Screening crystals of space group C2/c by minimum direct gap

Goal: a minimum direct gap of 5.81 eV, within 0.20 eV, among 8 crystals of space group C2/c. The minimum direct gap comes from r2SCAN calculations in VASP 6.6.1, one candidate at a time. All structures had first been relaxed using PBEsol. Here is the mean atomic mass of each candidate, known beforehand.

| candidate | mean atomic mass (u) |
|---|---|
| FeP4 | 36 |
| InCuW2O8 | 56 |
| Zn2Te3O8 | 49 |
| SbO2 | 51 |
| RbLiF2 | 33 |
| GeO2 | 35 |
| SiGe | 50 |
| KFeSe2 | 63 |

For crystals of space group C2/c, those whose mean atomic mass is higher have mostly had a minimum direct gap that is smaller, according to earlier results. That guides which candidate comes next. The calculation for InCuW2O8, the first candidate, gives 0.83 eV. The result is below the target. I turn to a crystal with a lower mean atomic mass, RbLiF2 (33 u), which gives 7.34 eV. The last two results, on a straight line, call for a mean atomic mass near 38 u. FeP4 comes closest with 36 u and gives 1.31 eV. Since the value is too low, a lower mean atomic mass is needed. GeO2 has 35 u and gives 3.61 eV. Summary after four runs: the search found no crystal. With 5.81 eV as the target, the search rule and the results in hand place the wanted mean atomic mass between 33 u and 35 u, and no remaining candidate has a value there. The closest result was 7.34 eV, for RbLiF2.